Task: determine the pressure for which the lattice parameter b of TiNi2RuSi8 (P2/m) equals 3.776 Å to within 0.002 Å, using PET-OMat-S calculations in UPET 0.3.1. Restrict the search to 0, 2, 4 and 6 GPa, since these are the only settings at which runs can be carried out.

We start at 0 GPa and obtain 3.791 Å.

So far the result is too high, and pressure usually shortens the lattice parameters. This points to 2 GPa, where we obtain 3.775 Å. Result: 2 GPa gives 3.775 Å, which meets the target. Two runs were needed in all.